The task was to determine at which biaxial strain in its plane BiSbTe2Se (single layer) has a minimum direct gap of 1.075 eV to within 0.006 eV. I answered it with PBE runs in the unnamed plane-wave code. I can only run calculations at the following settings: -1, 0, +1 and +2 %.

The first run, at -1 %, gave 1.108 eV.

I started at the end of the available range and got a value that was too high. That leaves only the settings on one side, and I continued with 0 %, which gave 1.071 eV.

The result lies within the tolerance of the target, so no further runs are needed.

By interpolation between the runs, the value would equal 1.075 eV at about -0.11 %.